# Searching crystals of three elements for a target Debye temperature

Which of 13 crystals of three elements has a Debye temperature of 178.02 K, within 20.00 K? Candidates are calculated one at a time with MACE-MPA-0 using MACE. Earlier calculations give the mean nearest-neighbour distance for every candidate. They are listed here.

```
candidate           mean nearest-neighbour distance (Å)
TiRu3O8 (C2/m)                                   1.9744
GaInSb2 (P3m1)                                   2.7405
LiAg2Sn (Pm-3m)                                  2.7773
NbFeO4 (Cmmm)                                    2.0104
GaCo4Ru3 (P4/mmm)                                2.5707
Hf3NbN4 (Pmmm)                                   2.2236
GaIn4Sb5 (I-4m2)                                 2.8149
Hf3Ge3N8 (P-6)                                   1.9173
Ba2Cu2O3 (C2/m)                                  2.0178
TiSi4C5 (R3m)                                    1.9126
TaAlPt2 (P4/mmm)                                 2.6799
AlPO4 (I-4)                                      1.5732
BaLi4N2 (I4_1/amd)                               2.1041
```

Among crystals of three elements, a larger mean nearest-neighbour distance usually goes with a lower Debye temperature. The search uses this to pick the next candidate.

The search starts with GaInSb2. The result is 208.23 K. The value is too high. The next crystal, GaIn4Sb5, has a larger mean nearest-neighbour distance of 2.8149 Å. The result is 188.65 K. This crystal is the one that was searched for.